# Crystal selection by formation energy among crystals that contain ruthenium

Among 11 crystals that contain ruthenium, a crystal with a formation energy of −2.138 eV/atom (tolerance 0.100 eV/atom) is sought. Each candidate is calculated separately with r2SCAN in the unnamed plane-wave code. Known values of mean atomic mass for all candidates:

| candidate | mean atomic mass (u) |
|---|---|
| V2Ir3Ru3 (R-3m) | 123 |
| TiTaNbRu3 (P4mm) | 104 |
| ZrVRu (P-62m) | 81 |
| Ti2Al2RhIrRu2 (I4mm) | 81 |
| Sr3ZrRuO7 (I4mm) | 47 |
| Ba2HfRuO6 (P4/mmm) | 65 |
| AlGaRu2 (Heusler) | 75 |
| Pd2Ru3Si3Ge2 (Cmmm) | 75 |
| Al5Ni2PtRu2 (P4/mmm) | 65 |
| BaCaAlRuO6 (F-43m) | 40 |
| TiRuW2O8 (Cm) | 54 |

Selection rule, valid for crystals that contain ruthenium: a higher mean atomic mass mostly indicates a higher formation energy, according to earlier results.

Run 1, BaCaAlRuO6: −2.519 eV/atom. To raise the result, Sr3ZrRuO7 is chosen, whose mean atomic mass is higher (47 u). Its value is −2.822 eV/atom. The outcome for Sr3ZrRuO7 does not follow the rule of thumb, so mean atomic mass cannot be the only relevant quantity. The search continues with the remaining candidates. Since the value falls short of the target, the search moves to a higher mean atomic mass. Al5Ni2PtRu2, at 65 u, gives −0.773 eV/atom. Joining the last two results by a straight line gives a mean atomic mass of about 53 u for the target. The closest candidate left is TiRuW2O8, at 54 u, which yields −2.118 eV/atom. The search is complete: the crystal sought has been identified after four runs.